Share of S replaced by Se required for a given Poisson's ratio of ScS (rock salt)

The target is a Poisson's ratio of 0.279 for ScS (rock salt), to within 0.001. The setting varied is share of S replaced by Se, and each run uses PET-OMAD-S in UPET. Calculations are available only at the following settings: 0, 25, 50, 75 and 100 %.

The first run, at 50 %, gives 0.281.

This is too high. A single run does not show which way to go, so a second run is made at 25 %. It gives 0.279. That result meets the target of 0.279 within the tolerance, so no further runs are needed.